We searched 9 crystals of space group P4_2/mnm for a band gap of 6.02 eV within 0.20 eV, running HSE06@PBE in GPAW on one candidate at a time. All structures had first been relaxed with PBEsol. For guidance, the mean atomic mass was already available for every candidate, as listed.

```
candidate  mean atomic mass (u)
ZnSb2O6                    45.0
ZnSe                       72.2
ZrO2                       41.1
Li2PtF6                    35.9
ZnF2                       34.5
ZnS                        48.7
ZnO                        40.7
Be3B2O6                    13.2
SiO2                       20.0
```

Among crystals of space group P4_2/mnm, earlier results had shown that the band gap was mostly smaller where the mean atomic mass was higher. We used this to pick candidates. The first candidate was ZnSb2O6, with a band gap of 2.57 eV. Too low: the next choice was SiO2, whose mean atomic mass was lower at 20.0 u. The result was 7.51 eV. Following a straight line through the last two points to a mean atomic mass of about 27.5 u, we chose ZnF2 (34.5 u). The result was 6.06 eV. This was the crystal the search had been looking for, found after three runs.